Adjusting the minimum direct gap of Zn2SeS (P3m1) by varying the thickness of a film with (11-20) faces

We look for the thickness of a film with (11-20) faces that brings the minimum direct gap of Zn2SeS (P3m1) to 3.62 eV within 0.02 eV, calculating with HSE06@PBE in GPAW 26.7.0. Structural relaxation was not part of these runs. It had been done before, with LDA. The possible settings for a run are limited to 3.8, 5.8, 7.7 and 9.6 Å, so the answer has to be found among these values.

A first calculation at 7.7 Å returns 3.57 eV.

The value is too low so far. To learn how it responds, the next run is at 5.8 Å, giving 3.61 eV. That is within the tolerance, and no further run is needed.